To find a volume per atom of 20.623 Å³ within 0.600 Å³ among 16 crystals of space group R3m, candidates are calculated one at a time with vdW-DF-C09 in SIESTA.

The table gives the known mean atomic mass of each candidate.

```
candidate    mean atomic mass (u)
MoSeS                          69
SiGeSn2                        85
Al2TeSe                        65
GaIn3As2N2                     74
FeSnS3                         54
SiPbSb2                       120
Ga5As2P3                       59
GeBi2Te2Se2                   129
Ga2In2AsP3                     67
Zr5AlSiC3                      55
Ti5AlSiC3                      33
In2SbN                         91
SrHfO2                         75
GaIn4As3N2                     78
ZnCdSe2                        84
Al8SbAs2P5                     40
```

Among crystals of space group R3m, a higher mean atomic mass has mostly gone with a larger volume per atom in earlier results. The choice is guided by this.

1. The search begins with MoSeS, with a volume per atom of 18.605 Å³.
2. The value falls short of the target, so GaIn4As3N2, with a higher mean atomic mass of 78 u, comes next and gives 22.215 Å³.
3. From the last two results, a straight line suggests a mean atomic mass of about 74 u. GaIn3As2N2, with 74 u, is nearest among the rest and gives 20.665 Å³.

This crystal matches the target of 20.623 Å³ within tolerance and is the one sought, found after three runs.